The question is: what biaxial strain in the (100) plane brings the density of Bi2Sb4Te8Se (Cm) to 6.816 g/cm³, to within 0.010 g/cm³? The calculations use SevenNet-l3i5+D3(BJ) in SevenNet. The available settings are 0, +1.5, +3 and +4.5 %. Values between them cannot be run.

At +1.5 %, the first run gives 6.951 g/cm³.

The next run uses +3 % and gives 6.876 g/cm³. This choice follows from two facts: the value so far is too high, and stretching a crystal usually lowers its density.

A linear estimate from the last two runs puts the target near +4.2 %. We use the closest available setting, +4.5 %. It gives 6.811 g/cm³.

This lies within the tolerance around the target, and the search is complete after three runs.